Which of the films that contain tin has the wanted work function

Problem: find a crystal among 14 films that contain tin with a work function of 4.30 eV, within 0.02 eV. Method: calculate the work function with PBEsol in VASP 6.6.1, candidate by candidate. From earlier calculations we know the mean nearest-neighbour distance of each candidate. These values are collected below.

| candidate | crystal structure | film | mean nearest-neighbour distance (Å) |
|---|---|---|---|
| HgPtSn(110) | half-Heusler | 9.1 Å | 2.7263 |
| Sn5Se2O8(100) | – | 12 Å, Se at the surface | 2.1265 |
| Ni3Ag2Sn2(001) | C2/m | 10.0 Å | 2.5068 |
| Nb3Si3SnAs2(100) | – | 10 Å, Sn at the surface | 2.5814 |
| Pt2SiSn(100) | Pmn2_1 | 3.6 Å | 2.4350 |
| LiAg2Sn(110) | Heusler | 9.3 Å | 2.7737 |
| MnNi2Sn(110) | Heusler | 6.3 Å | 2.5138 |
| ZrCuSn2(100) | P4/nmm | 8.3 Å | 2.7440 |
| Al3Sn(100) | I4/mmm | 4.3 Å | 2.8753 |
| NiSnSb2(11-20) | R3m | 4.2 Å | 2.5051 |
| NaSnSb(10-10) | P6_3mc | 7.5 Å | 2.9901 |
| RuSn2(101) | I4/mcm | 6.4 Å | 2.6720 |
| InAgSn(11-20) | P3m1 | 6.9 Å | 2.7854 |
| Li2SnPb(110) | Heusler | 7.4 Å | 2.9754 |

For films that contain tin, earlier results show that mean nearest-neighbour distance and work function mostly move in opposite directions: a larger mean nearest-neighbour distance usually means a smaller work function. The choice follows from this. First, InAgSn(11-20) is calculated. The result is 4.11 eV. Too low. A smaller mean nearest-neighbour distance should help, so the next candidate is RuSn2(101), with a mean nearest-neighbour distance of 2.6720 Å. It gives 4.49 eV. From a straight line through the two latest results, we expect the target near a mean nearest-neighbour distance of 2.7287 Å. The nearest remaining candidate is HgPtSn(110), with 2.7263 Å, which gives 4.58 eV. The rule of thumb fails for HgPtSn(110), whose result moved away from the target. So the mean nearest-neighbour distance is not the whole story. We continue the search. To bring the value down, we pick a crystal whose mean nearest-neighbour distance is larger: LiAg2Sn(110), at 2.7737 Å. The result is 4.18 eV. This is too low, so the next candidate should have a smaller mean nearest-neighbour distance: ZrCuSn2(100), with 2.7440 Å. It gives 4.31 eV. The search is therefore complete after five runs, and this crystal is the answer.